The biaxial strain in the (0001) plane is varied until the mean nearest-neighbour distance of W4Se3S5 (P3m1) equals 2.429 Å to within 0.001 Å. Each run is a calculation with PBE+D3(BJ) in VASP. Calculations are available only at the following settings: -3, -2, -1 and 0 %.

A first calculation is carried out at 0 %. It gives 2.441 Å.

With the value too high, the relation that stretching a crystal usually moves its atoms apart determines the side on which to continue. The run at -1 % returns 2.435 Å.

A straight line through the last two runs reaches the target at about -2.0 %. The nearest available setting is -2 %, which gives 2.429 Å.

The deviation from 2.429 Å is within the tolerance. The search is therefore complete after three runs.